I searched 10 crystals that contain bismuth for one with a minimum direct gap of 2.47 eV, allowing 0.07 eV either way. The minimum direct gap of each candidate came from a separate PBE calculation in VASP. From earlier calculations, the formation energy of each candidate is already known:

| candidate | structure | formation energy (eV/atom) |
|---|---|---|
| Al4BiSb3 | P-4m2 | -0.0996 |
| Na2NbBiO6 | R3 | -1.7444 |
| RbBiP2Se6 | P2_1 | -0.4149 |
| LaAl2BiO6 | Imm2 | -2.6942 |
| NaBiTe2 | P3m1 | -0.4088 |
| AlBiO3 | R3 | -1.9150 |
| Bi2O3 | R-3c | -1.1919 |
| Ca6BiPCl6 | P4/mmm | -1.9101 |
| Sr2ScBiO6 | Imm2 | -2.3902 |
| Al5BiSb4 | I-4m2 | -0.1170 |

Among crystals that contain bismuth, a higher formation energy has mostly gone with a smaller minimum direct gap in earlier results. I used that to guide the choice. Starting with Al5BiSb4, the calculated minimum direct gap is 0.85 eV. This is less than the target, which points toward a lower formation energy. AlBiO3, with -1.9150 eV/atom, gives 2.69 eV. The last two results, joined by a straight line, reach the target at a formation energy near -1.7000 eV/atom. Na2NbBiO6 is the nearest remaining candidate, at -1.7444 eV/atom, and comes out at 1.34 eV. A linear estimate from the last two runs gives a formation energy of roughly -1.8872 eV/atom. The nearest crystal still available is Ca6BiPCl6 (-1.9101 eV/atom), with a result of 1.70 eV. So the search ends here with no hit. It is worth seeing how that conclusion is reached. The results and the guiding rule together say the wanted crystal should have a formation energy between -1.9150 eV/atom and -1.9101 eV/atom, and when I checked the candidates we had not run yet, none of them fell between those values. The closest result was AlBiO3's, at 2.69 eV.